Goal: the biaxial strain in the (001) plane at which SrTiO3 (cubic perovskite) has a birefringence of 0.0273, within 0.0020. Calculations with PBEsol in Quantum ESPRESSO 7.5. Only -0.75, 0, +0.75 and +1.5 % are available as settings.

The first setting, -0.75 %, gives -0.0142. Too low at the first run, which used the outermost setting. The next run therefore uses 0 % and gives 0.0000.

The last two points, joined by a straight line, give about +1.44 %. Closest available is +1.5 %, giving 0.0260. The target of 0.0273 is met within tolerance, so the search stops here.